The band gap of AlAs (zinc blende) was to be brought to 2.098 eV, within 0.010 eV, by choice of the biaxial strain in the (001) plane. The runs used HSE06@PBE in GPAW 26.7.0. Before these calculations, the structures had been relaxed with PBEsol. No runs were possible between or beyond the listed settings, which were 0, +0.75, +1.5 and +2.25 %.

A first run at +2.25 % gave 1.835 eV. With the first run already at the end of the available settings and its result too low, only one side was left to search. The run at +1.5 % followed and gave 1.919 eV.

A straight line through the last two runs reached the target at about -0.10 %. The nearest setting available, 0 %, gave 2.098 eV. This was close enough to 2.098 eV, and the search was closed after three runs.